Calculations with PW91 in GPAW 26.7.0 are made for one candidate at a time to find which of 8 crystals of space group Cm has an effective electron mass of 0.13 mₑ to within 0.01 mₑ. Structures used here come from an earlier relaxation with PBEsol. Earlier calculations give the following values of band gap for the candidates.

```
candidate    band gap (eV)
Cd3PbTe2Se2           0.83
Hg3PbTe2Se2           0.33
Al2In4As5P            0.42
Mg3PbTe2Se2           1.67
Al3InSn2O8            1.28
GaAl3N4               3.58
Zn2Cd2SeS3            1.14
Zn3PbTe2Se2           0.81
```

Among crystals of space group Cm, a larger band gap has mostly gone with a larger effective electron mass in earlier results, and the search uses this to choose the next candidate. Starting with Cd3PbTe2Se2, the calculated effective electron mass is 0.23 mₑ. Too high. Moving to a smaller band gap, Hg3PbTe2Se2 (0.33 eV) is calculated and yields 0.14 mₑ. This crystal meets the target, and no further candidates need to be checked.